Matching a required maximum atomic spin moment within crystals of space group Pnma

This search targets a maximum atomic spin moment of 6.74 μB, within 0.20 μB, among 9 crystals of space group Pnma. Each candidate is calculated separately with PBE+U in VASP.

Earlier calculations give the volume per atom of each candidate:

```
candidate  volume per atom (Å³)
EuTlPd                    25.69
CaFeGeO4                  13.58
GaCdCoO4                  10.20
MnTl2O3                   16.11
CrCdO3                    13.68
TiMnTlO4                  14.26
VBiO3                     12.52
YNiBO4                    11.60
SrGd2O4                   15.59
```

Among crystals of space group Pnma, previous calculations indicate that those with a larger volume per atom tend to have a larger maximum atomic spin moment. The search uses this trend.

The first candidate is CrCdO3, with a maximum atomic spin moment of 2.12 μB. The value is too low. Next comes EuTlPd, with a larger volume per atom of 25.69 Å³, giving 6.75 μB. This crystal meets the target of 6.74 μB within the tolerance, so the search stops here.